### Finding a crystal with a chosen maximum atomic spin moment among crystals of three elements

HSEsol calculations in the unnamed code, one candidate at a time, are used to find which of 9 crystals of three elements has a maximum atomic spin moment of 0.8 μB to within 0.1 μB. Each candidate's mean nearest-neighbour distance is already known from earlier calculations, as listed below.

```
candidate           mean nearest-neighbour distance (Å)
Cr2AlN (P6_3/mmc)                                 2.170
Zn2Ni5Cu (I4/mmm)                                 2.476
Fe2CoSn (F-43m)                                   2.590
Fe2PdPt5 (I4/mmm)                                 2.722
TiVO4 (P2_12_12_1)                                1.810
Fe2PtSn (F-43m)                                   2.677
Fe2CoPt5 (I4/mmm)                                 2.697
Fe2NiPt5 (I4/mmm)                                 2.689
MnFe2Pt5 (I4/mmm)                                 2.725
```

Earlier results for crystals of three elements show that those with a larger mean nearest-neighbour distance mostly have a larger maximum atomic spin moment. This guides the choice of the next candidate.

1. Run 1, Cr2AlN: 2.4 μB.
2. To bring the value down, TiVO4 is chosen for its smaller mean nearest-neighbour distance (1.810 Å). Result: 0.8 μB.

That is within the tolerance around the target of 0.8 μB, so this crystal is the answer. The search took two runs.